The question here is at which pressure the volume per atom of TlCu2Te2 (I4/mmm) reaches 24.07 Å³, within 0.09 Å³. We'll answer it with PBE calculations in GPAW. The runs are limited to 0, 1, 2 and 3 GPa, with nothing in between.

At 0 GPa, the result is 25.39 Å³. The value so far is too high, and we know that pressure lowers the volume per atom. That points us to 1 GPa, which gives 24.65 Å³.

If you draw a straight line through the last two points, it reaches the target near 1.8 GPa. So we go to 2 GPa, the closest available, and get 24.03 Å³. This result meets the target within the tolerance, and with three runs made, we're finished.

All the runs we just went through are collected below, in the order they were made.

```
pressure (GPa)	volume per atom (Å³)
0	25.39
1	24.65
2	24.03
```